At which biaxial strain in the (001) plane does the density of Hf2Ta3NbC6 (Pm) reach 12.893 g/cm³, within 0.030 g/cm³? This is answered by calculations with MACE-MPA-0 in MACE. For this question, the available settings are -3, -2, -1 and 0 % only.

At -2 %, the starting point, the result is 13.056 g/cm³.

The value so far is too high. Since stretching a crystal usually lowers its density, the next setting is 0 %, which gives 12.717 g/cm³.

The last two results, joined by a straight line, meet the target at about -1.0 %. At -1 %, the available setting closest to this, the result is 12.885 g/cm³.

This agrees with the target of 12.893 g/cm³ to within the tolerance, which ends the search after three runs.